**Selecting the biaxial strain in its plane for a given maximum zone-centre phonon frequency without LO shift in ZrAsBr (single layer)**

For ZrAsBr (single layer), the biaxial strain in its plane is to be found at which the maximum zone-centre phonon frequency without LO shift equals 238.24 cm⁻¹ within 1.00 cm⁻¹. To this end, a series of calculations is performed in CP2K with PBE. Runs were possible at 0, +1, +2 and +4 % only, and the discussion below is confined to these settings.

A first run is made at 0 %, yielding 259.35 cm⁻¹. An extreme setting was chosen for the first run, and the result exceeds the target. Consequently the search is confined to one side of the range. The next run, at +2 %, returns 249.20 cm⁻¹. From the last two runs, a linear estimate gives about +4.2 %. Of the available settings, +4 % lies closest, and it yields 238.62 cm⁻¹. With this result, the target of 238.24 cm⁻¹ is met within the tolerance, and the search concludes after three runs.